Using VASP with r2SCAN, runs at several values of the strain along [010] under uniaxial stress are made until the mean nearest-neighbour distance of ZrTaVSi6 (P2) is within 0.0020 Å of 2.5597 Å. Runs are available only at the following settings: -0.75, 0, +0.75 and +1.5 %.

A first run at -0.75 % yields 2.5282 Å.

At this point the value is too low. We know that stretching a crystal usually moves its atoms apart. Following that, the next choice is +0.75 %, and the result is 2.5523 Å.

Drawing a straight line through the last two results puts the target near +1.21 %. The closest setting on offer is +1.5 %, and it gives 2.5645 Å.

Between +0.75 % and +1.5 % there is no available setting, and neither of them comes within the tolerance of the target. The target, 2.5597 Å, still lies between their two results. The closer of the pair is +1.5 %, at 2.5645 Å, and a straight-line estimate places the target at about +1.20 %.